The aim is to identify which of 8 crystals that contain copper has a minimum direct gap of 1.476 eV, within 0.070 eV. The minimum direct gap is calculated for one candidate at a time with G0W0@PBE in VASP. Prior to these calculations, the structures had been relaxed using PBE.

The mean atomic mass is known for all candidates, as shown in the table.

```
candidate    structure  mean atomic mass (u)
InCuO2            R-3m                    53
ScAlCu2O4         P2/m                    33
AlInCu2O4         P2/m                    42
ScInCu2O4        P-3m1                    44
CuCl       zinc blende                    49
CuScO2        P6_3/mmc                    35
CuBiO2            P3m1                    76
ScInCu2O4         P2/m                    44
```

The choice of candidates is guided by earlier results for crystals that contain copper, in which a higher mean atomic mass mostly goes with a smaller minimum direct gap.

ScInCu2O4 (P2/m) was calculated first and yielded 2.406 eV.

Since the value was above the target, InCuO2 was tried next, with a higher mean atomic mass of 53 u. The result was 1.636 eV.

To bring the value down, the search moved to a higher mean atomic mass: CuBiO2, with 76 u, gave 1.474 eV.

This crystal reproduces 1.476 eV within the tolerance and is therefore the one that was looked for.